The aim is to find the biaxial strain in the (110) plane that brings the strain normal to the plane of ZrTiN2 (P4/mmm) to −0.17 %, within 0.04 %. This is done by a sequence of calculations with PBEsol in VASP. The settings open to calculation are restricted to -1, -0.5, +0.5 and +1 %.

The starting point is −1 %, for which 0.37 % is found. Because the current result is too high and a crystal that is stretched in a plane usually gets thinner across it, the search proceeds to +0.5 %. The value found there is −0.18 %. This value lies within the tolerance of the target, so the search is concluded after two runs.